The aim was to find the pressure at which the volume per atom of Fe2CoO4 (spinel) reached 10.996 Å³, within 0.020 Å³. Calculations with PET-OMat-S in UPET 0.3.1 were used to answer this. Only the settings 0, 1.5, 3 and 6 GPa were available for the runs.

The first run, at 0 GPa, gave 11.188 Å³. At this point the result was too high. It is known that pressure lowers the volume per atom. The search therefore moved to 3 GPa, which gave 10.983 Å³. This was within the tolerance of the target, and the search ended after two runs.